Target gap between filled and empty levels among phosphorus-doped crystals

Among 15 phosphorus-doped crystals, one with a gap between filled and empty levels of 1.08 eV ± 0.09 eV is to be found. PBEsol calculations in VASP are made for one candidate at a time.

The distance to the site's neighbours of each candidate, known from earlier calculations, is listed in the table below.

```
candidate,crystal structure,defect,mean distance to neighbours (Å)
Ge2SnSe2S,P3m1,"P-doped, cell of 24 atoms",2.72
GaIn4As5,R3m,"P-doped, cell of 40 atoms",2.51
SnSiO4,P2_1,"P-doped, cell of 24 atoms",2.22
HfTeSe,–,"P-doped, sheet, cell of 36 atoms",2.49
Os2Si3,Pbcn,"P-doped, cell of 40 atoms",2.63
GaAlN2,P3m1,"P-doped, cell of 36 atoms",2.21
Al2GaInO6,Cm,"P-doped, cell of 30 atoms",2.32
Si5Ge,C2/m,"P-doped, cell of 24 atoms",2.36
Hg4SeS3,P-43m,"P-doped, cell of 32 atoms",2.45
Na2MgSe2,Ibam,"P-doped, cell of 30 atoms",2.90
YNbSi2O8,I-4,"P-doped, cell of 24 atoms",1.77
B2SbAs,R3m,"P-doped, cell of 64 atoms",2.03
Zn6SeS5,P3m1,"P-doped, cell of 48 atoms",2.29
NaNO3,R-3c,"P-doped, cell of 30 atoms",1.49
AlGa5N6,R3,"P-doped, cell of 48 atoms",2.21
```

Earlier results for phosphorus-doped crystals show that those with a larger distance to the site's neighbours mostly have a smaller gap between filled and empty levels. This was used to guide the choice of candidates. First, P-doped GaAlN2 is tried, giving 2.22 eV. Too high a value is found, so the search moves to a larger distance to the site's neighbours. For P-doped Os2Si3, with 2.63 Å, 0.00 eV is obtained. Following a straight line through the last two results, a distance to the site's neighbours of about 2.43 Å should fit. P-doped Hg4SeS3, with 2.45 Å, is the nearest remaining and gives 0.00 eV. The result is below the target. P-doped SnSiO4, whose distance to the site's neighbours is smaller (2.22 Å), is calculated next, and 1.06 eV is obtained. The target of 1.08 eV is met within the tolerance, so this crystal is the one that was looked for.